Which of the crystals of space group I-4m2 reaches the wanted band gap

Calculations with PBE in GPAW 26.7.0 are used to find which of 11 crystals of space group I-4m2 has a band gap of 0.95 eV. Candidates are taken one by one, and a deviation of up to 0.10 eV is accepted. Before these calculations, the structures had been relaxed with PBEsol.

The table below gives the mean atomic mass of each candidate, known in advance.

| candidate | mean atomic mass (u) |
|---|---|
| Ga2GeTe4 | 103.21 |
| HfSiO4 | 45.10 |
| AlIn2AsP2 | 65.58 |
| Ga3AsP2 | 57.67 |
| LaCoPtSi2 | 89.82 |
| SiGeO4 | 27.45 |
| ZrSiO4 | 30.55 |
| TiSiO4 | 23.32 |
| TaAlO4 | 45.32 |
| Ta3WSi4C8 | 58.44 |
| CaCoNiBi2 | 115.13 |

Among crystals of space group I-4m2, a higher mean atomic mass mostly goes with a smaller band gap, according to earlier results. The search uses this as a guide.

CaCoNiBi2 is calculated first. The result is 0.00 eV. Since the value is too low, Ga2GeTe4 is chosen next for its lower mean atomic mass, 103.21 u. It gives 0.00 eV. That is too low, so the next candidate has a lower mean atomic mass: LaCoPtSi2, with 89.82 u. It gives 0.00 eV. The result is below the target. A crystal with a lower mean atomic mass is next, AlIn2AsP2 at 65.58 u, and it gives 0.94 eV. This crystal is the one that was looked for, and the search ends after four runs.